# Searching crystals of space group P6_3/mmc that contain oxygen for a given bulk modulus

Among 9 crystals of space group P6_3/mmc that contain oxygen, we look for one with a bulk modulus of 156 GPa, to within 4 GPa. Each candidate is calculated in turn, with SevenNet-0 in SevenNet.

Earlier calculations give us the volume per atom of every candidate, listed below.

```
candidate,volume per atom (Å³)
Mg4ScAlO7,11.62
Pb3BPO3,18.60
Zn2In2O5,13.48
LaCuO2,18.30
BaCuO3,14.10
Zn2Al2O5,10.58
Zn2Ga2O5,11.38
Ca3BPO3,16.74
Zn4AlInO7,12.03
```

Among crystals of space group P6_3/mmc that contain oxygen, a larger volume per atom mostly goes with a lower bulk modulus, according to earlier results. That helps us pick the next candidate.

The first candidate is Zn2Al2O5, and its bulk modulus comes out as 167 GPa. Too high, so we move to a larger volume per atom and try Mg4ScAlO7 (11.62 Å³), which gives 135 GPa. Going by a straight line through the last two points, a volume per atom of about 10.94 Å³ should hit the target. The nearest candidate left is Zn2Ga2O5 (11.38 Å³), giving 156 GPa. Close enough to 156 GPa. This crystal is the one we were after.